### How the biaxial strain in the (100) plane controls the density of Ba2Ca2Cu3HgO8 (P4/mmm)

Our question concerns Ba2Ca2Cu3HgO8 (P4/mmm): what biaxial strain in the (100) plane brings its density to 5.938 g/cm³, give or take 0.010 g/cm³? To find out, we run CHGNet 0.3.0 calculations in the chgnet package. The set of possible settings is fixed: runs can be made at -1.5, -0.75, 0, +0.75 and +1.5 %, but not at any other value.

The first calculation, at +1.5 %, yields 5.836 g/cm³. Since the value is too low and stretching a crystal usually lowers its density, there is no need to test settings on the other side. The next run, at +0.75 %, produces 5.902 g/cm³. A straight line through the last two runs reaches the target at about +0.34 %. The nearest available setting is 0 %, and it gives 5.960 g/cm³. Although the target of 5.938 g/cm³ lies between the results for 0 % and +0.75 %, which are neighbours among the available settings, neither result is close enough to count. The best we can report is 0 %, giving 5.960 g/cm³. Interpolating linearly between the two results suggests that the target would be reached at about +0.28 %.

The following table gathers the runs just described, keeping the order in which they were done.

| strain (%) | density (g/cm³) |
|---|---|
| 1.5 | 5.836 |
| 0.75 | 5.902 |
| 0 | 5.960 |